Among 13 crystals of three elements, one is sought whose elastic constant C44 lies within 2.00 GPa of 49.27 GPa. Candidates are calculated one after the other, using SevenNet-0 in SevenNet.

For each candidate, the volume per atom is known from earlier calculations. The values follow.

| candidate | structure | volume per atom (Å³) |
|---|---|---|
| TaNbN | P4/nmm | 13.4 |
| Mn3PdN | Pm-3m | 12.2 |
| FePd2Pt | F-43m | 14.7 |
| Nb2Cu3Ag | P3m1 | 15.5 |
| Hf2Nb3N5 | I4/mmm | 11.4 |
| MgCuO3 | R-3 | 10.0 |
| ScCd2Ru | Heusler | 19.0 |
| TlBiF4 | P-42_1m | 22.8 |
| CuAuSn2 | P-3m1 | 21.3 |
| CdCu3S4 | P3m1 | 19.4 |
| TiNbO4 | I4_1/a | 10.5 |
| Li3ZnSn | R3m | 17.0 |
| CaCuSe2 | P4/mmm | 23.2 |

For crystals of three elements, the elastic constant C44 mostly falls as the volume per atom rises. Earlier results show this. The choice of the next candidate follows it.

TlBiF4 is calculated first. It gives 4.15 GPa. The result is below the target. The next candidate should have a smaller volume per atom. Mn3PdN, at 12.2 Å³, gives 28.37 GPa. This is too low. A crystal with a smaller volume per atom is next: MgCuO3, with 10.0 Å³. It gives 48.37 GPa. The crystal meets the target. No further candidates are needed.